The volume per atom of Zr2Hf3C5 (R-3m) depends on the strain along [0001] under uniaxial stress. The setting at which it reaches 12.36 Å³, within 0.01 Å³, is located here by calculations with PBEsol in VASP. Only the settings -1, 0, +1 and +2 % are accessible to calculation.

The search begins at 0 %, where the value obtained is 12.42 Å³. The value obtained so far is too high. Since stretching a crystal usually gives it more volume, the next run is made at −1 %, which gives 12.35 Å³. It agrees with the target of 12.36 Å³ within the tolerance, which concludes the search. If one interpolates between the runs, the setting for exactly 12.36 Å³ is about −0.86 %.